## Pressure required for a target volume per atom in LaScO3 (P3m1)

For LaScO3 (P3m1), the pressure is varied until the volume per atom is within 0.1 Å³ of 13.9 Å³. The runs use MACE-MPA-0 in MACE. The available settings are limited to 0, 3, 6 and 12 GPa.

Starting at 0 GPa, the result is 14.3 Å³. The last result is too high. Given that pressure lowers the volume per atom, the search moves to 6 GPa. This setting yields 13.5 Å³. A linear estimate based on the last two runs gives roughly 3.0 GPa. The next run uses 3 GPa, nearest to that, and yields 13.9 Å³. This meets the target within the tolerance. The search ends after three runs.